### Finding the biaxial strain in the (001) plane that gives CsPbCl3 (cubic perovskite) its desired volume per atom

The aim here is to find the biaxial strain in the (001) plane at which CsPbCl3 (cubic perovskite) attains a volume per atom of 33.59 Å³, to within 0.09 Å³. The answer comes from calculations with PBEsol, run in VASP. Calculations are available only at the following settings: -3, -2, -1 and 0 %.

At 0 %, the starting point, the calculation returns 35.37 Å³. It is well established that stretching a crystal usually gives it more volume. As the current result was too high, the setting -2 % was the sensible next choice, and it returned 34.16 Å³.

The two latest results, joined by a straight line, suggest about -2.9 %. At -3 %, the closest available value, the calculation gives 33.57 Å³. This meets the target within the tolerance, and three runs were needed in all.